Which of 11 crystals of three elements has a minimum direct gap of 2.6 eV within 0.2 eV? To answer this, the minimum direct gap was calculated candidate by candidate using r2SCAN0 in the unnamed plane-wave code. The calculations used crystal structures that had been relaxed with PBEsol.

Known values of the mean atomic mass for the candidates are as follows.

| candidate | structure | mean atomic mass (u) |
|---|---|---|
| CoAgO2 | R-3m | 49.7 |
| Hf3TiO8 | P-4m2 | 59.3 |
| Sc3GaN4 | Pmmm | 32.6 |
| Na2TiO3 | C2/c | 23.6 |
| Ga3In2P5 | R3m | 59.4 |
| Hf2TiO6 | Immm | 55.6 |
| SrCu2S2 | I4/mmm | 55.8 |
| In5As4P | I-4 | 90.5 |
| Li3LaBi2 | P-3m1 | 96.3 |
| GaPO4 | I-4 | 27.4 |
| ZrTiO4 | Pmma | 33.8 |

Earlier results for crystals of three elements show that those with a higher mean atomic mass mostly have a smaller minimum direct gap. This trend guided the choice of candidates.

First, Na2TiO3 was calculated. The result is 6.2 eV. The value lies above the target. Ga3In2P5, whose mean atomic mass is higher at 59.4 u, was calculated next and gives 2.6 eV. This crystal meets the criterion, and the search stops here.